### Finding the share of Li replaced by Na that gives LiC (Immm) the wanted mean nearest-neighbour distance

We need the share of Li replaced by Na that brings the mean nearest-neighbour distance of LiC (Immm) to 1.85 Å, within 0.02 Å. Runs are made with r2SCAN in the unnamed code. Results can be obtained only for 0, 33.3, 50, 83.3 and 100 %.

Run 1 at 0 % gives 1.72 Å.

Too low on the first run, which used an end setting. The remaining settings all lie on one side. Next: 50 %. Result: 1.82 Å.

Still short of the target. We continue in the same direction to 100 % and get 1.92 Å.

The results at 50 % and 100 % bracket the target. We run at 83.3 %. Result: 1.90 Å.

The target 1.85 Å sits between the results for 50 % and 83.3 %. These settings are neighbours, and no setting lies between them. Neither result is within the tolerance. Best result: 1.82 Å, from 50 %. Estimated crossing point on a straight line: about 62 %.